Search over pressure for a chosen mean nearest-neighbour distance of TaGaAs2Br2 (Pm)

The aim was to find the pressure at which the mean nearest-neighbour distance of TaGaAs2Br2 (Pm) reached 2.5873 Å, within 0.0005 Å. Calculations with PBE+D3(BJ) in GPAW 26.7.0 were used. Runs were possible only at 0, 0.5, 1 and 1.5 GPa.

The search started at 0 GPa, which gave 2.5944 Å. It is known that pressure usually brings the atoms closer together. Because the current value was too high, 1 GPa was chosen next. It gave 2.5872 Å.

This was close enough to 2.5873 Å to end the search. In total it took two runs. Interpolated between runs, the setting for exactly 2.5873 Å was about 0.986 GPa.